The question addressed here is what share of Bi replaced by Sb gives Bi2Se3 (single layer) a film height of 6.89 Å, to within 0.01 Å. Each step is a calculation with PET-MAD-S 1.6, carried out in UPET 0.3.1. The available settings are limited to 0, 16.7, 66.7, 83.3 and 100 %.

At 100 %, the starting point, the result is 6.81 Å. An undershoot at the very first run, which used the outermost setting, leaves a single direction open. Moving one step in that direction, to 83.3 %, gives 6.85 Å.

On a straight-line estimate the target falls at about 67 %, so the next run is at the nearest setting, 66.7 %. It gives 6.88 Å. This is within the tolerance of the target, so the search ends here.